Using PBE in GPAW 26.7.0, we calculate the density of 12 crystals of space group Cm one at a time until we find one at 5.009 g/cm³, within 0.090 g/cm³.

For each candidate we already know the mean atomic mass, as shown below.

```
candidate    mean atomic mass (u)
AlIn4BiP4                    81.9
Ag2Sb2Te3S3                  93.8
AlGaIn8Sb10                 111.6
Si6Ge2SnC3                   39.0
Mn2CuBiTe4                  111.6
Si4Ge3Sn                     56.1
GaInSbAs                     95.3
Al2GaIn2As5                  72.8
Si8Ge3Sn                     46.8
Si8GeC3                      27.8
Al3Ga3SbAs5                  65.5
ZrTa2Co8Ir                   93.1
```

Among crystals of space group Cm, a higher mean atomic mass has mostly gone together with a higher density in earlier results. That trend helps decide which candidate to try next. The search begins with ZrTa2Co8Ir, with a density of 12.175 g/cm³. Since the value is too high, we picked Si8GeC3, which has a lower mean atomic mass of 27.8 u. The result is 2.823 g/cm³. Drawing a straight line through the last two results, we expect the target at a mean atomic mass of roughly 43.1 u. Si8Ge3Sn, with 46.8 u, is the nearest remaining candidate and gives 3.473 g/cm³. Since the value is too low, we picked Al3Ga3SbAs5, which has a higher mean atomic mass of 65.5 u. The result is 4.393 g/cm³. A linear estimate from the two most recent results gives a mean atomic mass of about 78.0 u. The nearest remaining crystal is AlIn4BiP4, with 81.9 u, and it gives 4.979 g/cm³. This crystal is the one we were looking for, so the search stops here.